Among 9 crystals that contain cadmium, we look for a band gap of 1.3 eV, within 0.1 eV, by computing one candidate at a time with WC in Quantum ESPRESSO 7.5. A preceding relaxation with PBEsol provides the crystal structures used here.

The table below lists the mean atomic mass, which we know in advance for all candidates.

```
candidate        structure  mean atomic mass (u)
MgCdO2               P-4m2                    42
CdTe           zinc blende                   120
Cd4Te3Se                Cm                   114
Hf2ZnCdO6               R3                    63
MgCd2Te3              P3m1                   105
Cd3Hg3TeSe2S3         P31m                   110
MgCdTe2               P3m1                    98
Cd4SeS3              P-43m                    78
CdSn2TeSe2            Imm2                   106
```

The choice of candidates follows a trend seen in earlier results for crystals that contain cadmium. In these, a higher mean atomic mass usually comes with a smaller band gap.

The first candidate is Cd4Te3Se, whose band gap comes out at 0.4 eV.

A lower mean atomic mass should raise the result, so we calculate MgCdTe2, with 98 u, and find 1.3 eV.

The crystal thus meets the target of 1.3 eV, and no further candidate is needed.